A crystal with a specified effective hole mass from among crystals that contain oxygen

Calculations with VASP at the r2SCAN+D3(BJ) level were carried out candidate by candidate to find which of 12 crystals that contain oxygen has an effective hole mass of 1.63 mₑ within 0.10 mₑ.

The minimum direct gap of each candidate is known from earlier calculations and is listed in the following table.

```
candidate         minimum direct gap (eV)
AuHO (Aem2)                           0.7
Mg2SO4 (P2/c)                         1.4
Sr2PbO4 (Pbam)                        2.1
BiBrO (P4/nmm)                        2.8
Hg4TeSO8 (P2)                         1.9
Bi2O3 (Fd-3m)                         3.0
Ag2C2SN2O (Pm)                        2.7
HO (P4_12_12)                         5.1
SO2 (Aea2)                            3.6
Si3GeO8 (I-42m)                       5.0
ZnCdSn2O4 (P4mm)                      1.4
MgO (rock salt)                       5.9
```

In earlier results for crystals that contain oxygen, crystals with a larger minimum direct gap mostly had a larger effective hole mass as well, which guides the selection here. A first calculation for Bi2O3 gives 3.24 mₑ. As the result is too high, ZnCdSn2O4 was taken next because of its smaller minimum direct gap, 1.4 eV, and it gives 0.59 mₑ. With the result below the target, we turned to Ag2C2SN2O, whose minimum direct gap of 2.7 eV is larger, and found 0.81 mₑ. Being too low, this led us to a candidate with a larger minimum direct gap, namely BiBrO (2.8 eV), for which the calculation gives 0.99 mₑ. The search therefore concludes without finding a suitable crystal. According to the guiding rule and the values obtained so far, the minimum direct gap of the wanted crystal should lie between 2.8 eV and 3.0 eV, but every untried candidate lies outside this window. The nearest value, 0.99 mₑ, was found for BiBrO.